Calculations with LDA, performed in the unnamed plane-wave code, are used to locate the isotropic strain at which PbSe (rock salt) has a shortest interatomic distance of 2.96 Å, within 0.01 Å. Within this study, a crystal can be computed at -2, -0.5, 0, +0.5, +1, +1.5, +2, +2.5 and +3 % only.

Starting at -0.5 % gives a value of 3.00 Å. It is well established that stretching the lattice lengthens the bonds. As the current result was too high, the setting -2 % was the sensible next choice, and it returned 2.96 Å. This meets the target within the tolerance, and two runs were needed in all.